# Finding a target volume per atom among crystals of space group P2_1/c

To find a crystal with a volume per atom of 16.0 Å³, within 0.4 Å³, candidates from a set of 11 crystals of space group P2_1/c are calculated one by one. The calculations use PBE in VASP. For every candidate, the mean atomic mass is already known. It is given in the following table.

```
candidate   mean atomic mass (u)
NbAlO4                      30.6
Sr2Bi2O5                    74.8
RuAs4                       80.2
CuP2                        41.8
La2AlFe3Si                  71.5
Pd2SiGe                     78.4
CuAgS2                      58.9
K2Li3GaO4                   23.3
Na2CuGe2O6                  31.9
ZnP2                        42.4
VSiB3                       22.3
```

For crystals of space group P2_1/c, the mean atomic mass and the volume per atom have mostly risen together in earlier results. Those with a higher mean atomic mass tend to have a larger volume per atom, and this guides the choice.

1. The first candidate is ZnP2, and its volume per atom comes out as 20.2 Å³.
2. The last result is too high, so a crystal with a lower mean atomic mass is next: VSiB3, whose mean atomic mass is 22.3 u. It gives 9.3 Å³.
3. By a linear estimate from the last two results, the target corresponds to a mean atomic mass near 34.7 u. The closest remaining candidate is Na2CuGe2O6 (31.9 u), which yields 14.9 Å³.
4. Too low, so the next choice is CuP2, whose mean atomic mass is higher (41.8 u). The result is 16.3 Å³.

With this result the search is complete. It took four runs in total.